This search covers 8 crystals of space group Imm2 that contain phosphorus and looks for a lattice parameter c of 5.90 Å within 0.04 Å, using PBE+D3(BJ) as implemented in the unnamed code for one candidate after another. Below is the mean atomic mass of each candidate, known before the search starts.

```
candidate  mean atomic mass (u)
InB3P2N2                   29.7
Al2B2PN3                   18.6
AlB3P2N2                   18.7
AlP3N4                     22.0
Al2B2P3N                   22.8
Ga3Sb2P                    80.6
AlBP2                      24.9
GaB3P2N2                   24.0
```

For crystals of space group Imm2 that contain phosphorus, earlier results show a lattice parameter c that is mostly larger where the mean atomic mass is higher. We let this guide which candidate to try. We start with AlB3P2N2, which gives 5.00 Å. To bring the value up we choose a higher mean atomic mass: Ga3Sb2P has 80.6 u and gives 5.89 Å. That meets the target of 5.90 Å within the tolerance, and the search stops here.